This section seeks, among 11 crystals that contain tantalum, a crystal whose formation energy equals −0.1337 eV/atom to within 0.0300 eV/atom, with each candidate calculated in turn using r2SCAN as implemented in GPAW. As a starting point, the table below collects the volume per atom of each candidate, as obtained in earlier calculations.

| candidate | structure | volume per atom (Å³) |
|---|---|---|
| TiTaCuRu | P4mm | 14.84 |
| TaW3 | Ama2 | 16.66 |
| Ta2Nb2RuMoN6 | P-6 | 11.27 |
| Ta3Ga | Pm-3n | 17.29 |
| TaNbRu6 | P4/mmm | 14.56 |
| Hf3TaSi8 | C222 | 15.63 |
| TaCo2Ru | P4/mmm | 12.75 |
| Ta5W3 | P2/m | 17.22 |
| TaSi3Ge4 | P-43m | 22.73 |
| TaCrWN3 | P3m1 | 10.09 |
| Ta2Mo3 | C2/m | 16.54 |

For crystals that contain tantalum, earlier results indicate that a larger volume per atom mostly comes with a higher formation energy. This relation is used to direct the search.

Starting with Ta2Nb2RuMoN6, the calculation gives a formation energy of −0.7143 eV/atom. Since this is too low, a crystal with a larger volume per atom is taken next: Ta3Ga, with a volume per atom of 17.29 Å³, which gives −0.1198 eV/atom. This is accordingly the crystal that the search set out to find.